**Finding a crystal among crystals of three elements that has the wanted minimum direct gap**

This entry follows a search through 15 crystals of three elements for a minimum direct gap of 0.83 eV, within 0.07 eV. Each candidate is calculated in turn with revTPSS, using VASP. Before these calculations, all structures had been relaxed with rev-vdW-DF2.

We already have the mean atomic mass for all candidates, as shown here:

```
candidate,mean atomic mass (u)
Mg3GeO4 (Cm),26.19
MgPbO2 (P4mm),65.88
WMoO4 (P-6m2),57.30
MoTeSe (P-6m2),100.84
Pb2SeS (Amm2),131.36
CaGeCl4 (P4/nmm),42.42
AlB3As4 (Pmm2),44.89
WMoTe4 (Pmma),131.70
BaPbO2 (Pma2),94.13
Pt3GeO4 (Cm),90.23
WMoO6 (P2_1/m),46.97
Sn2SeS (Pmc2_1),87.11
MoTeSe (P-3m1),100.84
GeSb2Se4 (R3m),90.29
Ge2TeSe (P2_1/m),87.96
```

For crystals of three elements, earlier results point to a rule: a higher mean atomic mass usually means a smaller minimum direct gap. That guides the choice of candidates.

The search begins with Ge2TeSe, at 0.30 eV.

Too low. We move to a lower mean atomic mass and try MgPbO2 (65.88 u), which gives 2.06 eV.

A linear estimate from the last two results points to a mean atomic mass of about 81.31 u. The closest remaining candidate is Sn2SeS, at 87.11 u, and it gives 0.84 eV.

This crystal is the one we were after, and the search ends.